### Which of the films with (001) faces that contain iodine has the electron affinity we are after?

We have 9 films with (001) faces that contain iodine and want one whose electron affinity is 1.537 eV, give or take 0.100 eV. The electron affinity is calculated with GPAW 26.7.0 at the HSE06@PBE level, one crystal at a time. A separate method, r2SCAN, was used to relax the crystal structures before these calculations were run. Here is the band gap of each candidate, as found in earlier calculations.

| candidate | crystal structure | film | band gap (eV) |
|---|---|---|---|
| InI(001) | Cmcm | 7.0 Å | 2.5 |
| CsI3(001) | Pnma | 10.5 Å | 2.8 |
| CsI(001) | – | 12 Å, Cs at the surface | 4.8 |
| CsK2I3(001) | – | 12 Å, K at the surface | 4.4 |
| CsBaI3(001) | Pnma | 10.1 Å | 4.7 |
| AuTeI(001) | P2_1/c | 14.3 Å | 1.7 |
| CaI2(001) | Pnnm | 9.1 Å | 4.8 |
| CsRb2I3(001) | – | 12 Å, Rb at the surface | 4.6 |
| CsAg2I3(001) | – | 12 Å, Ag at the surface | 1.9 |

We can use earlier results for films with (001) faces that contain iodine here: those with a larger band gap mostly have a smaller electron affinity, so this guides the choice.

We begin with AuTeI(001), which gives an electron affinity of 4.762 eV.

Since the value is too high, we look for a larger band gap. CsRb2I3(001) has 4.6 eV, and its result is 1.677 eV.

Fitting a straight line to the last two results, we expect the target near a band gap of 4.7 eV. We try CsBaI3(001), the nearest remaining candidate at 4.7 eV, and get 1.513 eV.

This is close enough, so this crystal is our answer after three runs.